## The density of states near the Fermi level of TiS2 (rutile) as a function of share of Ti replaced by V

At which share of Ti replaced by V does TiS2 (rutile) reach a density of states near the Fermi level of 0.61 states/eV per atom, within 0.03 states/eV per atom? We answer this with LDA calculations in VASP 6.6.1. All crystal structures used here come from an earlier relaxation with r2SCAN. Any run has to use one of 0, 25, 50, 75 and 100 %.

The first run, at 100 %, gives 0.82 states/eV per atom.
Starting from an extreme setting left just one direction open once the first value proved too high. Next in line is 75 %, which yields 0.70 states/eV per atom.
Next, a linear estimate: about 56 %. The nearest available setting is 50 %, and it gives 0.61 states/eV per atom.
That is close enough to the target of 0.61 states/eV per atom, and the search stops here.